For SnS2 (CdI2 type), the biaxial strain in the (0001) plane was sought at which the density equals 4.471 g/cm³ to within 0.004 g/cm³, using Quantum ESPRESSO 7.5 with PBE+D3(BJ). Runs can be carried out at -1, -0.5, 0, +0.5 and +1 % and at no other settings.

At 0 %, the first calculation yielded 4.505 g/cm³. As the result is too high and stretching a crystal usually lowers its density, the search was moved accordingly. With +0.5 %, 4.481 g/cm³ was obtained. The step was too small. A run further along, at +1 %, resulted in 4.460 g/cm³. Neither +0.5 % nor +1 % gives a result within the tolerance of the target, although 4.471 g/cm³ lies between the two. No further settings are available between them. The best result is 4.481 g/cm³, obtained with +0.5 %, and the target corresponds to about +0.74 % on a straight line between the two results.